I searched 16 sheets that contain sulfur for one with an electron affinity of 4.428 eV, allowing 0.070 eV either way. The electron affinity of each candidate came from a separate rev-vdW-DF2 calculation in VASP 6.6.1. The structures were not relaxed with the same method. That step had been done with PBE+D3(BJ) beforehand.

Here is the band gap of each candidate, taken from earlier calculations:

```
candidate                         form  band gap (eV)
Sb2S3                         2 layers            0.5
Mo2SeS3                   single layer            1.7
MoS2                parallel, S over S            1.5
MoSeS                     single layer            1.7
Hf3TiS8                   single layer            0.6
GaS                           3 layers            1.9
ZrSnS4                        2 layers            0.2
SnS2                      single layer            1.5
WTeS                      single layer            1.3
W2SeS3                    single layer            1.8
WMoSe2S2                  single layer            1.7
ReSeS                         2 layers            1.3
ZrHf3Se7S                     2 layers            0.4
WS2                           2 layers            1.4
ZrS2       parallel, S over a deeper S            1.0
Bi2S3                         2 layers            0.7
```

For sheets that contain sulfur, earlier results suggest a trend: the band gap and the electron affinity tend to move in opposite directions, so those with a larger band gap mostly have a smaller electron affinity. This guides which one to pick.

1. For the first run I took W2SeS3, and the result is 3.906 eV.
2. The result is below the target. I therefore moved to a crystal with a smaller band gap, namely MoS2 (1.5 eV), which gives 4.380 eV.

That is close enough to 4.428 eV, so the search stops with this crystal.